Which share of Al replaced by In gives AlSb (zinc blende) the required density

We search for the share of Al replaced by In that brings the density of AlSb (zinc blende) to 4.688 g/cm³ within 0.070 g/cm³, using PBEsol in Quantum ESPRESSO. The available runs cover 0, 25, 50, 75 and 100 % and no settings in between.

We start at 100 % and obtain 5.665 g/cm³. The search opens at the extreme end of the range, and the result there is too high. That leaves settings on one side only. We run 50 % next and obtain 5.045 g/cm³. A straight line through the last two runs reaches the target at about 21 %. The nearest available setting is 25 %, which gives 4.664 g/cm³. This is close enough to 4.688 g/cm³ to meet the tolerance, so no further runs follow.

The following table collects all runs from this study in the order they were carried out.

```
share replaced (%)  density (g/cm³)
100                           5.665
50                            5.045
25                            4.664
```